**Screening crystals with the rock-salt structure for a target minimum direct gap**

To find a crystal among 8 crystals with the rock-salt structure with a minimum direct gap of 4.52 eV (within 0.20 eV), candidates were calculated one after another at the revPBE level using GPAW. All calculations were carried out on structures that had been relaxed beforehand using PBEsol.

The following table lists the mean atomic mass, already known, for each of the candidates.

| candidate | mean atomic mass (u) |
|---|---|
| NaCl | 29 |
| LiBr | 43 |
| NaBr | 51 |
| KH | 20 |
| PbSe | 143 |
| KBr | 60 |
| LiF | 13 |
| PbS | 120 |

Since earlier results for crystals with the rock-salt structure show that a higher mean atomic mass mostly goes with a smaller minimum direct gap, the candidates are chosen with this in mind.

The search starts with LiBr, which yields a minimum direct gap of 5.28 eV. Being too high, this led us to a candidate with a higher mean atomic mass, namely KBr (60 u), for which the calculation gives 4.67 eV. The search therefore ends with this crystal, which is the one that was sought.